## Finding the strain along [001] under uniaxial stress that gives SiGeSn2 (P-4m2) the mean nearest-neighbour distance we want

We want the strain along [001] under uniaxial stress at which the mean nearest-neighbour distance of SiGeSn2 (P-4m2) reaches 2.588 Å, within 0.001 Å, and we find it with LDA calculations in CP2K. The settings we can actually compute are 0, +1, +2 and +3 %, and that is the full list.

The first run, at 0 %, gives 2.576 Å. Right now we are too low. Here the physics helps: stretching a crystal usually moves its atoms apart. That points us to +1 %, which gives 2.580 Å. A straight line through the last two runs hits the target at about +3.0 %. The nearest setting we can use is +3 %, and it gives 2.588 Å. That is within the tolerance, so we stop here after three runs.